A crystal is sought among 10 crystals that contain titanium whose formation energy lies within 0.0400 eV/atom of −0.4857 eV/atom. The candidates are calculated in turn with PET-OMat-S, run in UPET 0.3.1. Earlier calculations give the following values of mean nearest-neighbour distance for the candidates.

```
candidate   structure  mean nearest-neighbour distance (Å)
TiTa3N2          P3m1                                 2.17
HfTi3AlN3       P-3m1                                 2.22
TiAlCu           I4mm                                 2.61
Ti3IrSi4           Pm                                 2.49
TiCo2Sn       Heusler                                 2.63
KLaTi2Se6      P4/mmm                                 2.70
TiCrCN             Cm                                 2.06
TiW2           I4/mmm                                 2.72
TiNb2PdSi4         Pm                                 2.53
Ti2TaNbRu4     P4/mmm                                 2.71
```

For crystals that contain titanium, earlier results indicate that a larger mean nearest-neighbour distance mostly goes with a higher formation energy. The search uses this relation.

1. The calculation for TiCrCN, the first candidate, gives a formation energy of −0.7471 eV/atom.
2. The last value is too low. Choosing a larger mean nearest-neighbour distance leads to HfTi3AlN3, with a mean nearest-neighbour distance of 2.22 Å, which gives −1.4525 eV/atom.
3. The result for HfTi3AlN3 does not follow the rule of thumb, since it is further from the target. The mean nearest-neighbour distance is only part of the picture, and the search goes on. Since the value falls short of the target, we turn to a crystal with a larger mean nearest-neighbour distance, TiW2 (2.72 Å). Its result is −0.0494 eV/atom.
4. A linear estimate places the target near a mean nearest-neighbour distance of 2.56 Å. The next candidate is TiNb2PdSi4 (2.53 Å), the closest of those remaining, with a result of −0.4643 eV/atom.

Since this value is within the tolerance of the target, the crystal is the one sought, found after four runs.